## Setting the Fermi velocity of HfMoN2 (P-6m2) through the biaxial strain in the (11-20) plane

The Fermi velocity of HfMoN2 (P-6m2) should reach 2.81 ×10⁵ m/s, within 0.01 ×10⁵ m/s. The biaxial strain in the (11-20) plane needed for this is found from r2SCAN+rVV10 calculations in VASP. The geometries used here had been relaxed with PBEsol. Calculations are available only at the following settings: 0, +0.5, +1 and +1.5 %.

At +0.5 %, the first run yields 2.75 ×10⁵ m/s. The value is too low. With only one run the direction is unknown, so a second run follows at +1 %, giving 2.71 ×10⁵ m/s. Drawing a straight line through the last two results puts the target near −0.25 %. At 0 %, the nearest setting, the value is 2.81 ×10⁵ m/s. With this value inside the tolerance, the search is complete after three runs.